In search of the right biaxial strain in the (0001) plane: the volume per atom of Sn3Se2S4 (P3m1)

Using MACE-MPA-0+D3(BJ) in MACE 0.3.16, I looked for the biaxial strain in the (0001) plane at which the volume per atom of Sn3Se2S4 (P3m1) equals 24.583 Å³ to within 0.050 Å³. The settings available to me were limited to 0, +1.2, +2.4 and +3.6 %.

At +2.4 %, the result is 24.325 Å³. So far the value was too low. It is well established that stretching a crystal usually gives it more volume, so the next setting to try was +3.6 %, and it gave 24.618 Å³. This falls within the tolerance, and I stopped there.